Finding the share of P replaced by As at which GaPO4 (P3_121) reaches a target formation energy

The formation energy of GaPO4 (P3_121) depends on the share of P replaced by As. Using PBEsol in VASP, we search for the setting that brings it to −1.780 eV/atom, within 0.030 eV/atom. Calculations can be carried out only at the following settings: 0, 33.3, 66.7 and 100 %.

The run at 0 % serves as a starting point and gives −2.209 eV/atom.

An extreme setting was tried first. Its result falls short of the target, which leaves settings on one side only. Next: 33.3 %, with −1.986 eV/atom.

A linear estimate from the last two runs places the target near 64 %. We therefore run at 66.7 %, the closest setting available, and obtain −1.764 eV/atom.

This agrees with the target of −1.780 eV/atom within the tolerance, which concludes the search after three runs.